### Search over the biaxial strain in the (0001) plane for a desired volume per atom of HfCu2P2 (P-3m1)

The question here is at which biaxial strain in the (0001) plane the volume per atom of HfCu2P2 (P-3m1) reaches 15.31 Å³, within 0.02 Å³. We answer it with optB88-vdW calculations in VASP. The calculations are restricted to the following settings: -1.5, -1, -0.5 and 0 %.

The initial setting is 0 %, and it gives 15.53 Å³. With the value too high, the choice of the next setting follows from the fact that stretching a crystal usually gives it more volume. Accordingly, -1 % is tried next, and it yields 15.34 Å³. The direction was right and the step too short. A run further on, at -1.5 %, gives 15.25 Å³. No setting among those available is within the tolerance. The results for the neighbouring settings -1.5 % and -1 % enclose the target of 15.31 Å³, and the nearer one is -1 % with 15.34 Å³. If the result varies linearly between them, the target corresponds to about -1.17 %.